For ZnTe (zinc blende) we search for the biaxial strain in the (001) plane that gives a volume per atom of 29.4 Å³ within 0.1 Å³. Each run is a BLYP+D3 calculation in SIESTA 5.4.2. Runs are possible only at -1.2, 0, +1.2 and +2.4 %.

We start at 0 % and get 29.7 Å³.

The value so far is too high. Since stretching a crystal usually gives it more volume, the next setting to try is -1.2 %, which gives 29.4 Å³.

This is within the tolerance, and the search is complete after two runs.